At what biaxial strain in the (010) plane does Na2SiO3 (Cmc2_1) reach a band gap of 8.09 eV, within 0.01 eV? Calculations with GLLB-SC in GPAW 26.7.0 can answer that, as follows. Before these calculations, the structures had been relaxed with a different method, PBEsol. Only the following settings can be run: -2.4, -1.2, 0, +1.2 and +2.4 %.

I started at 0 %, which gives 7.99 eV. That is too low, and from one run alone it is not clear which way to go, so a second run is made at −1.2 %. It gives 8.04 eV. The linear estimate from the last two runs is about −2.4 %. The nearest setting I can use is −2.4 %, and it gives 8.09 eV. That counts as a match for the target, and the search is finished after three runs.